Question: at which strain along [001] under uniaxial stress does the density of TaBiO4 (I4_1/amd) reach 8.21 g/cm³, within 0.01 g/cm³? Calculations with PET-OMAD-S+D3(BJ) in UPET 0.3.1 answer it. The accessible settings are limited to -3, -2, -1 and 0 %.

First run: 0 %, giving 8.18 g/cm³.

-2 % is chosen next, because the value is too low and stretching a crystal usually lowers its density. It gives 8.24 g/cm³.

Drawing a straight line through the last two results puts the target near -1.0 %. The run at -1 %, the nearest setting, gives 8.21 g/cm³.

This lies within the tolerance of the target, so no further run is needed. Total: three runs.